The question is which share of Y replaced by Sc brings the band gap of Y3AlGaN5 (Cm) to 1.32 eV, within 0.01 eV. Each run uses r2SCAN+rVV10 in VASP. Structural relaxation used a different method, PBEsol. Runs can be made at 0, 33.3, 66.7 and 100 % and at no other settings.

At 100 %, the result is 1.21 eV.

The first run used the extreme setting and gave a value that is too low, so only settings on one side remain. The next is 33.3 %, which gives 1.34 eV.

The target lies between the results at 33.3 % and 100 %, so 66.7 % is next. It gives 1.32 eV.

That is close enough to 1.32 eV, within tolerance, so no further run is made.